Target for Ta2NbN3 (Imm2): a volume per atom of 10.603 Å³, within 0.008 Å³. I change the strain along [010] under uniaxial stress and calculate each setting with PBEsol in VASP. The settings open to me are -2.25, -1.5, -0.75 and 0 %, and nothing else.

First setting tried: 0 %. Result: 10.652 Å³. Result is too high. From physics, stretching a crystal usually gives it more volume. Next I ran −1.5 %, and it gave 10.551 Å³.

Drawing a straight line through the last two points puts the target near −0.73 %. At −0.75 %, the nearest available, the result is 10.601 Å³. Close enough to 10.603 Å³. Search done.